We have 13 crystals of three elements. We want one whose volume per atom is 24.533 Å³, give or take 0.700 Å³. Candidates are calculated one by one with PET-OMat-S in UPET.

We start from the mean atomic mass, which is known for all candidates:

| candidate | mean atomic mass (u) |
|---|---|
| TaNb2N3 (P2_1/m) | 68.13 |
| CdSnSe (Cmme) | 103.36 |
| CuAu3Pd (P3m1) | 152.18 |
| Si10GePb (Cm) | 46.72 |
| ZrHfN2 (P4/mmm) | 74.43 |
| TaNbS5 (Amm2) | 62.02 |
| Na3VO4 (I-42m) | 22.99 |
| Nb3VO8 (Cmmm) | 38.14 |
| Zr3MoSi4 (Pm) | 60.25 |
| Ni3SO6 (R3) | 30.41 |
| La2AsN (P4/mmm) | 91.69 |
| AlIn2As3 (P3m1) | 80.23 |
| In3Sb2As (I-4m2) | 110.48 |

We use a rule from earlier results for crystals of three elements. A higher mean atomic mass usually comes with a larger volume per atom. This guides the choice.

The first candidate is Nb3VO8. Its volume per atom comes out at 12.076 Å³.

This is below the target. Next comes La2AsN, whose mean atomic mass is higher: 91.69 u. It gives 24.668 Å³.

That is the crystal we wanted. It took two runs.